For AlRe3 (Fm-3m), the share of Re replaced by V was sought at which the calculated density of states near the Fermi level equals 0.898 states/eV per atom within 0.020 states/eV per atom. All runs used LDA in VASP. Only the settings 0, 33.3, 66.7 and 100 % were accessible in the calculations.

Starting at 66.7 %, the calculation yields 1.125 states/eV per atom. With the result too high and no direction yet known, a second calculation at 33.3 % gives 0.899 states/eV per atom. That is close enough to 0.898 states/eV per atom, and the search concludes after two runs.